## Search over biaxial strain in the (100) plane for the minimum direct gap of SiGeSnN4 (Pm)

Target: a minimum direct gap of 1.18 eV for SiGeSnN4 (Pm), to within 0.02 eV. Variable: biaxial strain in the (100) plane. Calculations: PBE, VASP. Calculations are available only at 0, +1.5, +3 and +4.5 %.

An initial calculation at 0 % gives 1.51 eV.
The value from the first run, taken at the outermost setting, was too high. This left one side of the range open, and +1.5 % was tried next, with the result 1.44 eV.
A further step in the same direction, to +3 %, gives 1.32 eV.
A straight line through the last two runs reaches the target at about +4.8 %. The nearest available setting is +4.5 %, which gives 1.18 eV.
This meets the target within the tolerance. No further runs were made.

Complete list of runs, in order of execution:

| strain (%) | minimum direct gap (eV) |
|---|---|
| 0 | 1.51 |
| 1.5 | 1.44 |
| 3 | 1.32 |
| 4.5 | 1.18 |